CsH (rock salt): finding the right share of Cs replaced by Rb for a target volume per atom

At which share of Cs replaced by Rb does the volume per atom of CsH (rock salt) come to 26.079 Å³, give or take 0.200 Å³? We answer this with PBEsol runs in VASP. The available settings are limited to 0, 25, 50, 75 and 100 %, and the answer must be sought among these.

At 0 % the first run comes out at 30.688 Å³.

Since the first run already used an extreme setting and its value was too high, the search can only move one way. 50 % is next and gives 28.664 Å³.

The last step went the right way but not far enough, so we went on to 100 %. It gives 26.028 Å³.

This falls within the tolerance of the target, and the search ends after three runs.